Matching a target effective electron mass within a set of crystals that contain aluminium

Our target is an effective electron mass of 0.86 mₑ, within 0.09 mₑ, among 10 crystals that contain aluminium. Candidates are calculated one at a time with PBE in VASP.

Earlier calculations give the band gap for every candidate, as summarised in the following table.

\begin{tabular}{lrr}
\hline
candidate & structure & band gap (eV) \\
\hline
AlInO3 & P6\_3/mmc & 2.138 \\
Al2Ga2As3P & Cm & 0.874 \\
Sc3AlGa2B2N8 & C2 & 2.439 \\
Mg6Al3BS12 & Pm & 2.706 \\
Li2Al3AgO6 & C2/m & 2.408 \\
Al3InSb2AsP & Pmm2 & 0.469 \\
Zn2Al3InO8 & Cm & 2.104 \\
BeAl2P2S & P-6m2 & 0.456 \\
Al5GaIn6As2P10 & P1 & 1.074 \\
TaNbAl2O8 & C2/m & 1.597 \\
\hline
\end{tabular}

For crystals that contain aluminium, earlier results indicate that the effective electron mass is mostly larger where the band gap is larger. We rely on this when choosing candidates.

1. The first candidate is Mg6Al3BS12, with an effective electron mass of 2.34 mₑ.
2. To bring the result down, we pick a crystal with a smaller band gap, namely TaNbAl2O8 (1.597 eV), and obtain 0.87 mₑ.

We find 0.87 mₑ for TaNbAl2O8, which is within tolerance, so the search stops after two runs.